For SiC (zinc blende), the task is to locate the strain along [001] under uniaxial stress that gives a volume per atom of 10.392 Å³, with a tolerance of 0.007 Å³. The runs are done with PET-OMAD-S in UPET. We cannot choose the setting freely, because runs are possible only at -1, 0, +1 and +2 %.

At 0 %, the starting point, the result is 10.346 Å³.

Our current result is too low. We know from physics that stretching a crystal usually gives it more volume. This points to +1 % as the next setting, and the calculation gives 10.396 Å³.

With this value inside the tolerance, the search is complete after two runs.

Between the runs, an interpolation places the exact value of 10.392 Å³ at about +0.92 %.